The question here is at which pressure the density of ZrGe2SnSe8 (Pmm2) reaches 6.0 g/cm³, within 0.1 g/cm³. We answer it with PBE+D3(BJ) calculations in GPAW. The available settings are limited to 0, 2, 4 and 8 GPa.

Starting at 0 GPa, the result is 5.7 g/cm³. Our current value is too low, and pressure raises the density. The search therefore moves to 2 GPa, which gives 6.0 g/cm³. That is within the tolerance, so the search ends here.